## On the pressure required for a given density of Si3Ge2PbC2 (P3m1)

The aim is to find the pressure at which the density of Si3Ge2PbC2 (P3m1) equals 5.92 g/cm³, within a tolerance of 0.02 g/cm³. The calculations use rev-vdW-DF2 in VASP. The set of settings at which calculations were possible is limited to 0, 2, 4 and 6 GPa.

Calculated at 0 GPa, the value is 5.76 g/cm³. The value obtained so far is too low. Since pressure raises the density, the next run uses 2 GPa, which gives 5.91 g/cm³. With this result inside the tolerance, the search is complete after two runs.